Which of 10 crystals that contain nickel has a density of 8.84 g/cm³, within 0.20 g/cm³, was determined by calculating the density of the candidates one by one with SevenNet-l3i5 in SevenNet 0.13.0. The following table gives the known mean atomic mass for each candidate.

| candidate | mean atomic mass (u) |
|---|---|
| Co3Ni2Ag (P-3m1) | 67.0 |
| NiPt4Si5 (P3m1) | 97.9 |
| Co2NiSi6 (Immm) | 38.3 |
| NiAu (R-3m) | 127.8 |
| LaNi2B2C (I4/mmm) | 48.3 |
| CoNiPt2Ge4 (Pm) | 99.8 |
| HfNiGe (half-Heusler) | 103.3 |
| Ni2PdPtSiGe3 (Pm) | 83.1 |
| Al3CoNiPt (Amm2) | 65.6 |
| AlNiIrRu (R3m) | 94.7 |

The choice of the next candidate was based on earlier results for crystals that contain nickel, according to which a higher mean atomic mass is mostly accompanied by a higher density. The search was started with Ni2PdPtSiGe3, giving 9.29 g/cm³. The value being above the target, the next candidate was Co3Ni2Ag, which has a lower mean atomic mass (67.0 u). It gave 9.26 g/cm³. A crystal with a lower mean atomic mass was required, since the result was too high. For LaNi2B2C, with 48.3 u, the calculation yielded 6.84 g/cm³. Fitting a straight line to the last two results pointed to a mean atomic mass of about 63.8 u. Next was Al3CoNiPt, with 65.6 u, the nearest available. Result: 8.45 g/cm³. The search did not yield the wanted crystal. According to the rule followed and the results collected, its mean atomic mass should lie between 65.6 u and 67.0 u. No candidate that remains untried has a mean atomic mass in this interval. The closest result was obtained for Al3CoNiPt, for which 8.45 g/cm³ was computed.